Screening crystals that contain bromine by band gap

Here the target is a band gap of 2.73 eV, within 0.20 eV. There are 13 crystals that contain bromine to choose from. We work through them one at a time with PBE+D3(BJ) in Quantum ESPRESSO. Before these calculations, each crystal structure had been relaxed with PBE.

The table below gives the known mean atomic mass of each candidate.

| candidate | structure | mean atomic mass (u) |
|---|---|---|
| Rb2SrSnBr6 | P2_1/c | 85.7 |
| CuHgSBr | Pmma | 94.0 |
| Rb3I2Br | P-3m1 | 98.4 |
| Bi4PBrO4 | C2/m | 101.1 |
| Na3BrCl2 | Immm | 36.6 |
| Na2BrCl | P4/mmm | 40.3 |
| Na3I2Br | P-3m1 | 67.1 |
| Ag3I2Br | P-3m1 | 109.6 |
| K3I2Br | P-3m1 | 75.2 |
| CsSrBr3 | P1 | 92.0 |
| Rb2SrPbBr6 | P2_1/c | 94.5 |
| Na3BrCl2 | P-6m2 | 36.6 |
| NaLiBrCl | R3m | 36.3 |

Earlier work on crystals that contain bromine helps here. In those crystals, the band gap mostly falls as the mean atomic mass rises. So we pick candidates accordingly.

1. Start with Ag3I2Br. The calculated band gap is 0.78 eV.
2. Too low. The next candidate should have a lower mean atomic mass. We take Na3I2Br (67.1 u), which gives 3.35 eV.
3. A straight line through the last two results puts the target at a mean atomic mass of about 77.4 u. Of the candidates left, K3I2Br comes nearest, at 75.2 u, and it gave 3.79 eV.
4. The result for K3I2Br moved away from the target, against the rule of thumb. So the mean atomic mass is not all that counts. We carry on. A higher mean atomic mass should bring the value down. So we try Rb2SrPbBr6, at 94.5 u. The result is 2.65 eV.

The search ends here. This crystal is the one.